We search for the pressure that brings the band gap of RbCl (rock salt) to 6.431 eV within 0.020 eV, using HSE06@PBE in GPAW. The crystal structures stem from an earlier PBEsol relaxation. Runs are available at 0, 0.5, 1 and 2 GPa and at no other setting.

A first calculation at 0 GPa gives 6.337 eV. Because the first run sits at an extreme setting and falls short of the target, every remaining candidate lies on one side of it. The next run uses 1 GPa and yields 6.515 eV. The last two runs define a straight line that hits the target at about 0.53 GPa. We calculate at the nearest available setting, 0.5 GPa, which gives 6.430 eV. This is within the tolerance, so the search ends.